The question was at which share of P replaced by Sb the lattice parameter a of MnFeP (P-62m) reached 6.11 Å, within 0.05 Å. We answered it with r2SCAN calculations in VASP. The answer had to come from runs at 0, 33.3, 66.7 and 100 %. Those were the only settings allowed.

At 33.3 %, the first run gave 6.38 Å.
That was too high. One run did not show which way to go, so we tried 100 %. It gave 7.05 Å.
We drew a straight line through the last two results. It hit the target near 6 %. We ran the closest setting, 0 %, and got 6.11 Å.
That fell within the tolerance. No further run was needed.